**On the pressure required for a given lattice parameter c of Si3GeC4 (R3m)**

To find the pressure at which Si3GeC4 (R3m) has a lattice parameter c of 34.7967 Å (within 0.0500 Å), I ran a series of PBEsol calculations in VASP 6.6.1. No settings other than 0, 5, 10, 15 and 20 GPa can be used for the runs.

At 20 GPa, the calculation gives 34.0582 Å.

At this point the result is too low. It is known that pressure usually shortens the lattice parameters, so the search moves to 15 GPa. This gives 34.2696 Å.

Going further in the same direction, at 10 GPa, the result was 34.5128 Å.

A straight line through the last two runs reaches the target at about 4.2 GPa. The nearest available setting is 5 GPa, which gave 34.7817 Å.

With the result inside the tolerance, the search stops at this point.